To find the share of Cl replaced by Br at which HfTiN2Cl2 (P2_1/m) attains a lattice parameter b of 3.423 Å, within 0.004 Å, we performed a series of PBE+D3(BJ) calculations with GPAW. Since runs are possible only at 0, 25, 50, 75 and 100 %, the answer is restricted to these values.

We began at 0 %, where the calculation yields 3.381 Å.

With the first run at the edge of the range giving too low a value, the search could continue in one direction only, and the run at 50 % then gave 3.423 Å. This value lies within the tolerance, so the search was complete after two runs.